Goal: find a crystal among 10 crystals of three elements with a minimum direct gap of 2.28 eV ± 0.07 eV. Each candidate gets its own rev-vdW-DF2 run in VASP 6.6.1. Known mean atomic mass for all candidates:

| candidate | structure | mean atomic mass (u) |
|---|---|---|
| InB2N3 | P6_3/mcm | 29.7 |
| Ga2SeS | P-3m1 | 62.6 |
| MgSnF4 | Pmn2_1 | 36.5 |
| WSeS | P6_3mc | 98.3 |
| WTeSe | Imm2 | 130.1 |
| ZnPTe3 | R-3 | 95.8 |
| Hf2Se3S | Cm | 104.3 |
| GaBN2 | C2/m | 27.1 |
| Bi2TeS2 | I4_1md | 121.9 |
| MgZnI4 | P2/m | 99.5 |

Past results on crystals of three elements point one way. A higher mean atomic mass usually comes with a smaller minimum direct gap, and that helps decide what to try.

1. Candidate 1 is GaBN2, with a minimum direct gap of 2.38 eV.
2. Too high. Going to a higher mean atomic mass, I picked InB2N3 (29.7 u), which gives 2.32 eV.

That is the one. Finished after two runs.